# Search among crystals that contain nickel for a wanted density of states near the Fermi level

Of 13 crystals that contain nickel, which reaches a density of states near the Fermi level of 0.87 states/eV per atom (tolerance 0.03 states/eV per atom)? Each candidate is calculated in turn with RPBE in Elk 10.4.9. The structures used here were first relaxed with PBEsol.

The table gives the known mean atomic mass of each candidate.

```
candidate,structure,mean atomic mass (u)
NiRu2,C2/m,87
MgNi,CsCl type,41
TiNiWMo,F-43m,97
GaNi,CsCl type,64
NiSiC,half-Heusler,33
AlNiCu2,Heusler,53
NiPbC,half-Heusler,93
NiCu,R-3m,61
Al2Ni2CuAg,Amm2,57
ZrNi,CsCl type,75
NiCu2Sn,F-43m,76
NbNiWMo,F-43m,108
NiSe,zinc blende,69
```

Guide for the search: in crystals that contain nickel, earlier results pair a higher mean atomic mass mostly with a higher density of states near the Fermi level.

First candidate: MgNi, with a density of states near the Fermi level of 0.59 states/eV per atom.

Being below the target, this result points to a crystal with a higher mean atomic mass. Al2Ni2CuAg, whose mean atomic mass is 57 u, gives 0.37 states/eV per atom.

The result for Al2Ni2CuAg moved away from the target, against the rule of thumb. The mean atomic mass is not all that counts. Since the value is below the target, NiRu2 follows, with its higher mean atomic mass of 87 u. It gives 1.20 states/eV per atom.

From a linear estimate the target lies at a mean atomic mass of about 75 u. ZrNi, with 75 u, comes nearest of those left and gives 1.13 states/eV per atom.

A lower mean atomic mass should lower the result. Candidate NiCu (61 u) gives 0.86 states/eV per atom.

This crystal is the one sought. Search complete.